We run tblite with GFN1-xTB on Ge5Sn3 (P3m1) and change the biaxial strain in the (0001) plane until the in-plane stress lands on 0.54 GPa, within 0.09 GPa. Here the calculations cover -1, -0.5, +0.5 and +1 % and no other settings.

We start at -1 % and get -0.76 GPa. Right now we are too low. Here the physics helps: more stretching needs more tensile stress. That points us to -0.5 %, which gives -0.17 GPa. A straight line through the last two runs hits the target at about +0.10 %. The nearest setting we can use is +0.5 %, and it gives 0.54 GPa. This one lands close enough to 0.54 GPa, inside the tolerance, and the search ends.